Crystals that contain calcium and their mean nearest-neighbour distances: finding a match

The question is which of 11 crystals that contain calcium has a mean nearest-neighbour distance of 2.78 Å, within 0.04 Å. We calculate the mean nearest-neighbour distance with PBE+D3 in CP2K 2026.2, one candidate at a time.

What we already know for every candidate is the mean atomic mass, listed here.

| candidate | mean atomic mass (u) |
|---|---|
| Ca2Li2Mg2O5 (P-3m1) | 20.2 |
| CaGa2 (P6/mmm) | 59.8 |
| CaAlSiH (P3m1) | 24.0 |
| Ca2InGe (Fmmm) | 66.9 |
| BaCa2Sb2 (Cmc2_1) | 92.2 |
| Ca4SbBr2N (I-4m2) | 57.0 |
| SrCaI2F2 (R-3m) | 69.9 |
| CaO (rock salt) | 28.0 |
| CaMg2N2 (P-3m1) | 23.3 |
| CaBr2 (fluorite) | 66.6 |
| CaCu2GeSe4 (I-4) | 69.5 |

Among crystals that contain calcium, a higher mean atomic mass has mostly gone with a larger mean nearest-neighbour distance in earlier results, so we can use the mean atomic mass as a guide.

Let's begin with CaO. Its mean nearest-neighbour distance is 2.40 Å. Too low. We go to a higher mean atomic mass and take Ca4SbBr2N, whose mean atomic mass is 57.0 u. That gives 2.72 Å. A straight line through the last two results puts the target at a mean atomic mass of about 62.4 u. Of the crystals left, CaGa2 comes nearest with 59.8 u, and it gives 2.75 Å. This result falls within the tolerance, which makes this crystal the one being looked for.